We look among 11 crystals of three elements for a formation energy of −3.050 eV/atom within 0.090 eV/atom, calculating one candidate after another with SevenNet-0+D3(BJ) in SevenNet.

Known mean nearest-neighbour distances of the candidates, from earlier calculations:

| candidate | mean nearest-neighbour distance (Å) |
|---|---|
| Si3CO8 (Cmmm) | 1.64 |
| MgZn2S3 (C222) | 2.36 |
| Si3GeO8 (P2) | 1.78 |
| AlGa2Sb3 (P3m1) | 2.66 |
| MgPbO2 (P4mm) | 2.10 |
| Li8PbO6 (R-3) | 1.93 |
| GaInO3 (R-3) | 2.00 |
| ScTaO4 (P2_1) | 2.03 |
| YAlO3 (Imma) | 1.96 |
| MgTi2O5 (Cmcm) | 1.89 |
| ScInO3 (R3m) | 2.09 |

Among crystals of three elements, a larger mean nearest-neighbour distance has mostly gone with a higher formation energy in earlier results, and the choice follows this. The first candidate is AlGa2Sb3, with a formation energy of −0.090 eV/atom. Too high, hence MgTi2O5, with mean nearest-neighbour distance 1.89 Å, which is smaller. It gives −3.070 eV/atom. The result meets −3.050 eV/atom within the tolerance, and this crystal is the one looked for.